Screening crystals of three elements by band gap

The question here is which of 12 crystals of three elements has a band gap of 2.8 eV, within 0.3 eV. We calculate the band gap one candidate at a time, with HSE06@PBE in GPAW. The structures used here were relaxed beforehand with PBE. We already have the mean atomic mass of all candidates. Here it is:

| candidate | mean atomic mass (u) |
|---|---|
| MgCO3 (R-3c) | 17 |
| Al3BAs4 (P-43m) | 49 |
| LiNbSe3 (R3c) | 67 |
| LiBeBi (P6_3/mmc) | 75 |
| MgSO4 (Cmcm) | 20 |
| WSnO5 (Pmn2_1) | 55 |
| NaTaO3 (cubic perovskite) | 50 |
| Zn3CdS4 (P3m1) | 55 |
| BaGeF6 (R-3m) | 40 |
| ZnCd3Se4 (Pmm2) | 90 |
| Sr2Bi2O5 (P2_1/c) | 75 |
| Zr2HfO6 (P-3m1) | 51 |

For crystals of three elements, earlier calculations suggest that as mean atomic mass rises, band gap tends to fall. The choice of the next candidate follows this trend.

1. First up is NaTaO3. The calculation gives a band gap of 4.0 eV.
2. We need to come down, so we try WSnO5, whose mean atomic mass of 55 u is higher. The calculation gives 2.7 eV.

The result lies within the tolerance, which makes this crystal the answer.